Using tblite 0.8.0 with GFN1-xTB, we search for the biaxial strain in the (010) plane that brings the density of Ga2O3 (C2/m) to 5.687 g/cm³ within 0.010 g/cm³. Calculations are available only at -1.5, -0.75, 0, +0.75 and +1.5 %.

A first calculation at 0 % returns 5.567 g/cm³.

The value obtained so far is too low. It is known that stretching a crystal usually lowers its density, so the search moves to −0.75 % and obtains 5.625 g/cm³.

Linear estimation from the two latest runs gives about −1.55 %. The nearest available setting is −1.5 %, which returns 5.682 g/cm³.

This lies within the tolerance, and the search ends after three runs.